# Screening crystals of space group Cmcm by their volume per atom

Which of 11 crystals of space group Cmcm has a volume per atom of 12.0 Å³, within 1.0 Å³? To find out, the volume per atom is calculated for one candidate at a time with PBE in Quantum ESPRESSO 7.5. The mean atomic mass is already known for every candidate, and the table below lists it.

\begin{tabular}{lr}
\hline
candidate & mean atomic mass (u) \\
\hline
CdSn2O5 & 53.7 \\
ZrSiH3 & 24.5 \\
SrCuBiSe3 & 99.5 \\
SrCuBiS3 & 76.1 \\
LiVNiO4 & 25.8 \\
SrCuBiO3 & 68.0 \\
V2B3 & 26.9 \\
Ba4BiP & 131.5 \\
K2AuBi & 121.0 \\
CuSe & 71.3 \\
K2AgAs & 65.2 \\
\hline
\end{tabular}

Since earlier results for crystals of space group Cmcm show that a higher mean atomic mass mostly goes with a larger volume per atom, the mean atomic mass of each candidate serves as a guide in choosing which one to try. For the first candidate, K2AuBi, the volume per atom is found to be 36.9 Å³. That result is too high, so a crystal with a lower mean atomic mass comes next: CdSn2O5, whose mean atomic mass is 53.7 u. It gives 14.6 Å³. Being above the target, the result points toward a lower mean atomic mass, so we calculate V2B3 (26.9 u) and find 8.3 Å³. The results gathered so far, read alongside the rule that steered the search, point to a mean atomic mass somewhere between 26.9 u and 53.7 u for the crystal we are looking for. None of the remaining candidates lies in that range, so the search stops here. Of all the crystals computed, CdSn2O5 came nearest, at 14.6 Å³.